Search of crystals that contain sulfur for a specified value of band gap

The aim is to identify which of 11 crystals that contain sulfur has a band gap of 1.098 eV, within 0.050 eV. The band gap is calculated for one candidate at a time, using LDA in PySCF. The geometries were taken from an earlier relaxation carried out with PBEsol. The mean atomic mass is already known for each candidate and is listed in the following table.

```
candidate  structure  mean atomic mass (u)
Zn4SeS3         P3m1                    55
In2CS           P3m1                    68
Zn2SeS        P6_3mc                    60
Ge2SeS            Cm                    64
Ge2SnS3         P3m1                    60
Cd2TeS          P3m1                    96
Ge2TeS            Cm                    76
Sn2PbS3        P-3m1                    90
Cd4Se3S       P4/mmm                    90
CdSnPb3S5       I4mm                   101
Zr3HfS8        P-4m2                    59
```

In earlier results for crystals that contain sulfur, those with a higher mean atomic mass have mostly shown a smaller band gap. The search makes use of this relation when selecting candidates.

Ge2SnS3 is taken as the first candidate. The calculated band gap is 0.197 eV. The value lies below the target. The search therefore moves to Zn4SeS3, whose mean atomic mass of 55 u is lower, and obtains 1.366 eV. From the last two results, a linear estimate indicates a mean atomic mass of approximately 56 u. The next candidate is therefore Zr3HfS8 (59 u), with the result 0.660 eV. After three runs, the workflow stops with no result in the required range. The selection rule, applied to the values computed so far, indicates a mean atomic mass between 55 u and 59 u for the wanted crystal. None of the candidates not yet computed lies in this range. The value closest to it is 1.366 eV, obtained for Zn4SeS3.